Task: among 11 crystals of four elements, find one with an effective electron mass of 0.285 mₑ (tolerance 0.050 mₑ). Method: r2SCAN, in VASP, one candidate per run. For each candidate, the band gap is already available from earlier calculations:

\begin{tabular}{lr}
\hline
candidate & band gap (eV) \\
\hline
ZnAlAsS (R3m) & 1.8 \\
Nb4Co4SiGe3 (P-43m) & 1.3 \\
KNaH4N2 (Pm) & 2.4 \\
MgZnMo2O8 (P2) & 2.7 \\
LaSc3Bi2O9 (Cm) & 2.7 \\
Sr2Ca2As2O (I4/mmm) & 1.6 \\
In4GeP2Te (I-42m) & 0.3 \\
CaMg2S3O12 (P6\_3/m) & 6.6 \\
LiAlPb2O6 (P-31m) & 0.3 \\
ZrHf4GeO12 (I222) & 5.0 \\
BaCuAgO2 (C2/c) & 2.1 \\
\hline
\end{tabular}

Trend for crystals of four elements from earlier results: larger band gap, mostly larger effective electron mass. The candidates are chosen accordingly.

Run 1, MgZnMo2O8: 1.448 mₑ.

Above the target, so the choice moves to a smaller band gap. In4GeP2Te (0.3 eV) gives 0.031 mₑ.

The result falls short of the target. Next: Nb4Co4SiGe3, whose band gap is larger (1.3 eV). Result: 0.262 mₑ.

This meets the target of 0.285 mₑ, so the search ends with this crystal.